Which of 13 crystals that contain fluorine has a band gap of 6.1 eV, within 0.4 eV? Candidates are calculated one by one with GLLB-SC in GPAW 26.7.0. Before this step, each structure was relaxed with LDA. Candidates with their known mean atomic mass:

```json
[
  {"candidate": "BaCdPF", "structure": "P4/nmm", "mean atomic mass (u)": 75},
  {"candidate": "Cs2HfF6", "structure": "P-3m1", "mean atomic mass (u)": 62},
  {"candidate": "CsTlF3", "structure": "Fm-3m", "mean atomic mass (u)": 79},
  {"candidate": "PbClF", "structure": "half-Heusler", "mean atomic mass (u)": 87},
  {"candidate": "CsPbBr2F", "structure": "P4/mmm", "mean atomic mass (u)": 104},
  {"candidate": "CaF2", "structure": "fluorite", "mean atomic mass (u)": 26},
  {"candidate": "Y2BrNF2", "structure": "P-6m2", "mean atomic mass (u)": 52},
  {"candidate": "K2SiF6", "structure": "Fm-3m", "mean atomic mass (u)": 24},
  {"candidate": "NaYF4", "structure": "R-3m", "mean atomic mass (u)": 31},
  {"candidate": "CdF2", "structure": "fluorite", "mean atomic mass (u)": 50},
  {"candidate": "Sr2CaF6", "structure": "P-3m1", "mean atomic mass (u)": 37},
  {"candidate": "Cs2HgF4", "structure": "I4/mmm", "mean atomic mass (u)": 77},
  {"candidate": "CaClF", "structure": "half-Heusler", "mean atomic mass (u)": 32}
]
```

Earlier results on crystals that contain fluorine show a trend: where mean atomic mass is higher, band gap is mostly smaller. Candidates are chosen with this in mind. BaCdPF is run first and gives 2.0 eV. This lies below the target. A crystal with a lower mean atomic mass is tried next: Y2BrNF2, at 52 u. The result is 5.0 eV. Straight-line estimate for mean atomic mass: 44 u. Of the remaining crystals, CdF2 (50 u) comes closest. Result 6.4 eV. Target met. This crystal ends the search after three runs.